The task is to find, among 11 crystals of two elements, one whose maximum zone-centre phonon frequency without LO shift equals 274 cm⁻¹ within 30 cm⁻¹. Calculations with vdW-DF-cx in VASP are done one candidate at a time.

The table gives the mean atomic mass of each candidate. These values are known in advance.

| candidate | structure | mean atomic mass (u) |
|---|---|---|
| InSe | rock salt | 96.9 |
| MgSe | wurtzite | 51.6 |
| AlFe | CsCl type | 41.4 |
| SiS2 | CdI2 type | 30.7 |
| AlCo | CsCl type | 43.0 |
| TaB2 | P6/mmm | 67.5 |
| GaAs | zinc blende | 72.3 |
| MgS | wurtzite | 28.2 |
| TaN | WC type | 97.5 |
| TaRu | CsCl type | 141.0 |
| SiO2 | CdI2 type | 20.0 |

We draw on earlier results for crystals of two elements. In these, a higher mean atomic mass usually comes with a lower maximum zone-centre phonon frequency without LO shift. The search is guided accordingly.

1. We begin with MgS. The result is 337 cm⁻¹.
2. The value is too high. A higher mean atomic mass is called for, so AlFe comes next (41.4 u). The result is 357 cm⁻¹.
3. Against expectation, AlFe moved away from the target. The mean atomic mass is a useful guide, but not a complete one. We proceed. A crystal with a higher mean atomic mass is required, as the last value is too high. MgSe, whose mean atomic mass is 51.6 u, yields 290 cm⁻¹.

This crystal meets the requirement, and the search ends.